The task is to find which of 10 crystals that contain chromium has a band gap on the k-point mesh of 3.5 eV, within 0.1 eV. The band gap on the k-point mesh is calculated for one candidate at a time with PBE+U in VASP 6.6.1. A gap below 0.1 eV counts as zero.

Values of formation energy for each candidate, from earlier calculations, are listed below.

```
candidate     structure  formation energy (eV/atom)
Cr4Bi2O9           Pbam                      -1.967
K2CrAs2O8          Pba2                      -1.922
LiCrCoF6          P-31c                      -2.862
Cr2Ag6GeF18        P321                      -2.134
YCr4Bi3O14         R-3m                      -2.128
MnCr4FeO8          Imm2                      -2.252
Li2NbCr3O8           Cc                      -2.575
Mn2CrGaO5      P6_3/mmc                      -1.976
CrCd2PO6           Cmcm                      -1.990
Li5Cr2Ni5O12         C2                      -1.767
```

In earlier results for crystals that contain chromium, formation energy and band gap on the k-point mesh mostly change in opposite directions. Candidates are chosen accordingly. Starting with K2CrAs2O8, the result is 1.0 eV. The result falls short of the target. The next candidate has a lower formation energy: Li2NbCr3O8 (-2.575 eV/atom), which gives 2.3 eV. Too low. Moving to a lower formation energy, the next run is LiCrCoF6 (formation energy -2.862 eV/atom), with a result of 3.5 eV. This meets the target of 3.5 eV, so the search ends with this crystal after three runs.